We want a volume per atom of 23.01 Å³ for Al4As3P (P-43m), within 0.02 Å³. The setting to change is the strain along [001] under uniaxial stress. All runs are PET-OMat-S calculations in UPET 0.3.1. Only a fixed set of settings can be used. These are -2, -1, 0, +1 and +2 %.

At 0 %, the first run gives 22.84 Å³.

From physics we know that stretching a crystal usually gives it more volume. The current value is too low, so we move to +2 %. The result is 23.01 Å³. This is close enough to 23.01 Å³. The search ends after two runs.